Target: a mean nearest-neighbour distance of 2.5386 Å ± 0.0020 Å for AlInSbAs (P3m1). The setting varied is thickness of a film with (11-20) faces, and each run is a PBEsol calculation in the unnamed plane-wave code. The available settings are limited to 4.3, 8.6, 13 and 17.3 Å.

Run 1 is at 17.3 Å and gives 2.5455 Å. The first run used a setting at one end of the available range, and its value was too high. Only settings on one side therefore remain, and the next is 13 Å, which gives 2.5421 Å.

The last step went in the right direction but not far enough, so the next run is at 8.6 Å, further on. It gives 2.5376 Å. The value is accepted, being within the tolerance, and the search ends.